## Finding a crystal with a set Young's modulus among crystals of space group Immm

Target: a Young's modulus of 233 GPa, with a tolerance of 10 GPa. Candidates: 11 crystals of space group Immm. Each is calculated in turn with MACE-MPA-0 in MACE 0.3.16. For each candidate, the volume per atom from earlier calculations is listed here.

| candidate | volume per atom (Å³) |
|---|---|
| SiGeSn6O16 | 11.57 |
| Sr3Cu2O5 | 14.39 |
| Sc2InN3 | 11.89 |
| TaBi2SbO8 | 14.68 |
| Ta2CrC3 | 10.36 |
| HfTa2C3 | 11.53 |
| Ir3SnO8 | 11.53 |
| Si2GeSnO8 | 9.56 |
| Co2PdSi6 | 13.87 |
| SiSn3O8 | 11.38 |
| Mg4ZnO5 | 9.75 |

Among crystals of space group Immm, a larger volume per atom has mostly gone with a lower Young's modulus in earlier results, and this guides which candidate we try.

1. Candidate one: Si2GeSnO8. Result: 347 GPa.
2. The value is above the target. A larger volume per atom is therefore sought, and SiSn3O8 (11.38 Å³) is calculated next, giving 234 GPa.

The result is close enough to 233 GPa, so we have found the crystal we were after.